## Search for a target ionisation energy among films that contain oxygen

I look among 13 films that contain oxygen for one with an ionisation energy of 6.4 eV, to within 0.1 eV. Each candidate is calculated in turn with AM05 in SIESTA 5.4.2. Structure relaxation was done earlier, with PBEsol.

I collect the band gap of each candidate from earlier calculations in the table below.

```
candidate         crystal structure                    film  band gap (eV)
InAgGe2O6(11-20)                R-3                   5.2 Å          0.983
CdAs2O6(11-20)                P-31m                   9.8 Å          1.438
ZrHfO4(100)                    Cmmm                  13.7 Å          3.617
Al3GaO6(0001)                     –  9 Å, Ga at the surface          4.088
SiO2(100)                    rutile                  10.5 Å          4.475
Al3InO6(0001)                     –  9 Å, In at the surface          2.268
Ga2O3(0001)                    R-3c                   6.7 Å          3.208
HfO2(100)                  P4_2/nmc                   3.6 Å          3.910
In2O3(0001)                    R-3c                   4.9 Å          1.352
TaNbO5(010)                      Cm                   3.8 Å          2.643
ZrGeO4(001)                       –  10 Å, O at the surface          3.738
Zn2GeSn2O8(100)                C2/m                   5.2 Å          2.238
SiGeAs2O(010)                    Cc                   6.3 Å          0.934
```

I go by a trend from earlier results for films that contain oxygen: the ones with a larger band gap mostly also have a higher ionisation energy.

For SiGeAs2O(010), the first candidate, the ionisation energy is 5.0 eV.

Too low. I switch to a larger band gap, choosing TaNbO5(010) at 2.643 eV: 6.4 eV.

This is the crystal I was looking for, and the search ends after two runs.